At which biaxial strain in the (0001) plane the minimum direct gap of MgCdTe2 (P3m1) reaches 2.23 eV, within 0.01 eV, is determined below by a series of GLLB-SC calculations in GPAW 26.7.0. The calculations used structures previously relaxed with PBEsol. The available runs are restricted to the settings -1.6, -0.8, 0, +0.8 and +1.6 %.

At 0 %, the first run yields 2.39 eV. The value is too high, but one run alone does not indicate the direction of change, so a second run follows at +1.6 %, giving 2.23 eV. The value is within the tolerance of the target, so the search stops here, after two runs in total.